Screening films that contain tellurium for a target electron affinity

Sequential LDA calculations in SIESTA are used to identify, among 9 films that contain tellurium, a crystal with an electron affinity of 3.50 eV within 0.04 eV. Crystal structures were relaxed beforehand with PBEsol. Earlier calculations give the band gap of each candidate:

```
candidate        crystal structure   film  band gap (eV)
Mg5TeS4(100)                 I-4m2  8.3 Å          1.888
GeSnTeSe(11-20)                R3m  8.4 Å          0.631
CdHgTeS(11-20)                 R3m  6.6 Å          1.220
Mg4TeSe3(010)                   Cm  6.4 Å          2.427
Hg3Te2Se(11-20)               P3m1  6.8 Å          1.077
MgTe(11-20)               wurtzite  4.6 Å          3.098
AlInTeC(11-20)                 R3m  3.9 Å          1.341
PdPtTe2(11-20)                 R3m  4.0 Å          0.276
MnZnCdTe3(010)                Imm2  4.4 Å          0.541
```

For films that contain tellurium, a smaller electron affinity is mostly found together with a larger band gap, according to earlier results. Candidates are chosen accordingly.

1. The search starts with Hg3Te2Se(11-20): 4.09 eV.
2. The next candidate, Mg5TeS4(100), has a larger band gap of 1.888 eV, chosen because the last result was too high. Its result is 3.36 eV.
3. The last value lies below the target. Moving to a smaller band gap, AlInTeC(11-20) (1.341 eV) is calculated, and 3.79 eV is obtained.

The search ends without a match. Based on the results so far and the rule guiding the search, the sought crystal should have a band gap between 1.341 eV and 1.888 eV, but none of the untried candidates falls in this range. The closest result is that of Mg5TeS4(100), with 3.36 eV.